### How the strain along [1-100] under uniaxial stress can bring BN (P6_3/mmc) to a wanted band gap

In this section I look for the strain along [1-100] under uniaxial stress that brings the band gap of BN (P6_3/mmc) to 4.73 eV, within 0.01 eV, with calculations done in VASP 6.6.1 at the HSE06 level. Before these calculations, the structures of the crystals had been relaxed with a different method, rev-vdW-DF2. Only the settings -1.5, 0, +1.5 and +3 % were available for the runs.

I started with a run at 0 %, which gives 4.79 eV. Because the value is too high and the direction is not yet known, the next run was made at -1.5 %, and it gives 4.84 eV. The last two runs give a straight line that meets the target at roughly +1.8 %, and the run at the closest available setting, +1.5 %, gives 4.73 eV. As this falls within the allowed deviation from 4.73 eV, the search stopped here, having taken three runs in total.